## Which of the crystals with the wurtzite structure has the minimum direct gap we want?

Our task is to find, among 8 crystals with the wurtzite structure, a crystal whose minimum direct gap is 4.00 eV, within 0.10 eV. We use rVV10 in Quantum ESPRESSO and calculate one candidate after another.

Here is the volume per atom for each candidate, as found in earlier calculations:

```
candidate  volume per atom (Å³)
GeTe                     35.783
BN                        6.059
ZnSe                     23.852
CdSe                     29.640
GaN                      11.926
GaP                      20.985
SiC                      10.709
AlAs                     23.917
```

Earlier results tell us something useful about crystals with the wurtzite structure: when the volume per atom is larger, the minimum direct gap is mostly smaller. This guides which candidate we pick.

For GaN, the first one we try, the minimum direct gap is 1.54 eV. We are below the target, which points to a smaller volume per atom. The next candidate is BN, with a volume per atom of 6.059 Å³, and it gives 8.24 eV. A linear estimate based on the last two results points to a volume per atom of about 9.772 Å³. We pick SiC, whose volume per atom of 10.709 Å³ is nearest among the remaining crystals, and get 4.05 eV. We have found our crystal, so the search is finished.